At which biaxial strain in the (11-20) plane does the strain normal to the plane of MgGeO3 (R32) reach 1.3 %, within 0.1 %? Calculations with rigid-ion Morse in LAMMPS are used to answer this question. Within this study, a crystal can be computed at -1.6, -0.8, +0.8 and +1.6 % only.

Starting at +1.6 % gives a value of −1.2 %. It is well established that a crystal that is stretched in a plane usually gets thinner across it. As the current result was too low, the setting −0.8 % was the sensible next choice, and it returned 0.6 %. A straight line through the last two runs reaches the target at about −1.73 %. The nearest available setting is −1.6 %, which gives 1.3 %. The result falls within the tolerance, which concludes the search.

The table below lists every run described above, in the order in which the runs were carried out.

\begin{tabular}{lr}
\hline
strain (\%) & normal strain (\%) \\
\hline
1.6 & -1.2 \\
-0.8 & 0.6 \\
-1.6 & 1.3 \\
\hline
\end{tabular}